The question here is which of 14 antimony-doped crystals has a substitution energy of 2.0 eV, within 0.1 eV, with the substitution energy calculated for one candidate at a time at the PBE level in VASP.

For each of the candidates, the distance to the site's neighbours has already been calculated in earlier work, and these values are collected in the table below.

```
candidate,crystal structure,defect,mean distance to neighbours (Å)
Si4GeSn3,P-43m,"Sb-doped, cell of 32 atoms",2.677
PbTe,rock salt,"Sb-doped, cell of 32 atoms",3.229
Au4PbBi,I-4m2,"Sb-doped, −0.8% biaxial strain in the (001) plane, cell of 24 atoms",3.374
HfNi3,P6_3/mmc,"Sb-doped, cell of 24 atoms",2.657
ZrHfTi2Si8,Cm,"Sb-doped, cell of 24 atoms",2.702
CaLi3MnN3,R-3,"Sb-doped, cell of 32 atoms",2.504
MgO,rock salt,"Sb-doped, cell of 54 atoms",2.305
AlGa2As3,C222,"Sb-doped, cell of 24 atoms",2.625
MgSn2O3,P2_1/m,"Sb-doped, cell of 24 atoms",2.124
Pt3SiGe,Cmcm,"Sb-doped, cell of 30 atoms",2.696
Al2SeS,–,"Sb-doped, sheet, cell of 36 atoms",2.714
NiSi2,fluorite,"Sb-doped, cell of 24 atoms",2.487
ZrHfAs2,P-6m2,"Sb-doped, cell of 32 atoms",2.921
Si5Sn,P2/m,"Sb-doped, cell of 24 atoms",2.657
```

The choice of candidates was guided by earlier results for antimony-doped crystals, in which a larger distance to the site's neighbours is mostly accompanied by a lower substitution energy.

The first candidate is Sb-doped ZrHfTi2Si8, whose substitution energy comes out as 1.7 eV. Because the last value is too low, Sb-doped HfNi3 is chosen next for its smaller distance to the site's neighbours of 2.657 Å, yielding 2.0 eV. The crystal thus satisfies the requirement, and the search concluded after two runs.